The question is which of 12 crystals of space group Pmm2 has a density of 4.260 g/cm³, within 0.200 g/cm³. Candidates were calculated one after another with r2SCAN using VASP 6.6.1.

The mean atomic mass of each candidate is already known and is listed below.

```
candidate	mean atomic mass (u)
Nb4AsP3	67
MgGaP2C2	30
Ga3InP4	56
Mg3ZnSeS3	39
Mg2ScCuS4	36
TiTaSiGe	82
Ni4Si3Sn	55
HfTa2MoC4	86
In2B2Sb3As	86
Al3InSb2P2	63
Pb2TeS	144
Zr3NbO8	41
```

Earlier results for crystals of space group Pmm2 show that those with a higher mean atomic mass mostly have a higher density. This relation was used to guide the choice of candidates.

For Pb2TeS, the first candidate, the calculation gave 7.465 g/cm³. As the value exceeded the target, HfTa2MoC4, whose mean atomic mass is lower at 86 u, was calculated next and gave 12.633 g/cm³. Against the rule of thumb, HfTa2MoC4 led away from the target. The mean atomic mass is thus not the sole factor, and further candidates were considered. A crystal with a lower mean atomic mass was needed after this high value, and MgGaP2C2, at 30 u, was calculated, giving 2.918 g/cm³. A straight line through the last two results indicates a mean atomic mass near 38 u. Among those left, Mg3ZnSeS3 (39 u) is nearest and gave 2.878 g/cm³. The calculation for Mg3ZnSeS3 contradicted the rule of thumb by moving away from the target. Other factors besides the mean atomic mass are therefore involved, and the search was continued. As the value fell short of the target, Ga3InP4, whose mean atomic mass is higher at 56 u, was calculated next and gave 4.321 g/cm³. The search was accordingly concluded, this crystal being the one that was looked for.